At which shear strain between [001] and [100] does the minimum direct gap of SrSi6N8 (Imm2) come to 3.331 eV, within 0.009 eV? We run PBEsol calculations in Quantum ESPRESSO to find out. We restrict the search to 0, +1.5, +3 and +4.5 %, since the setup allows runs at these settings only.

The first result is 3.512 eV, at 0 %. At the outermost setting the first run gives a value that is too high. The remaining candidates all lie on one side, and the next run, with +1.5 %, gives 3.501 eV. The change goes the right way but does not reach the target yet. A run further on, at +3 %, gives 3.415 eV. The last two runs define a straight line that meets the target at roughly +4.5 %. We take +4.5 %, the nearest available setting, and obtain 3.329 eV. This falls within the tolerance, which completes the search in four runs.